## Identifying a crystal with a chosen elastic constant C11 among crystals that contain aluminium

Among 10 crystals that contain aluminium, the aim is an elastic constant C11 of 42 GPa (tolerance 10 GPa). Candidates are calculated one by one using PBE in VASP. Previous calculations provide the following values of formation energy for the candidates:

```
candidate              formation energy (eV/atom)
ScAl2InN4 (P3m1)                            −0.98
Al2CoRu (Heusler)                           −0.64
YSc2AlN4 (P4/mmm)                           −1.54
LaYAlGaO6 (R3)                              −2.98
AlInHg (half-Heusler)                        0.17
Ga3AlAs4 (P-43m)                            −0.38
AlP (R-3m)                                  −0.35
Al4RhIr3 (Im-3m)                            −0.98
Al2O3 (R-3)                                 −2.96
AlGaIn2Sb4 (R3m)                            −0.13
```

Among crystals that contain aluminium, previous calculations indicate that those with a higher formation energy tend to have a lower elastic constant C11. The search uses this trend. First, Ga3AlAs4 is calculated, yielding 101 GPa. The result exceeds the target. We turn to AlInHg, whose formation energy is higher at 0.17 eV/atom, and obtain 46 GPa. The target is reached by AlInHg at 46 GPa, after two runs.